At what biaxial strain in the (001) plane does Zn6Te3Se2S (Pm) have a strain normal to the plane of 0.75 %, within 0.20 %? This is determined by calculation, using PET-OMat-S in UPET 0.3.1. For this study, calculations are possible at -3, -1.5, +1.5 and +3 % and at no other setting.

At -3 % the result is 1.75 %.

The result stands too high, and a crystal that is stretched in a plane usually gets thinner across it. On that basis -1.5 % is chosen next and gives 0.86 %. The value falls within tolerance, which concludes the search after two runs.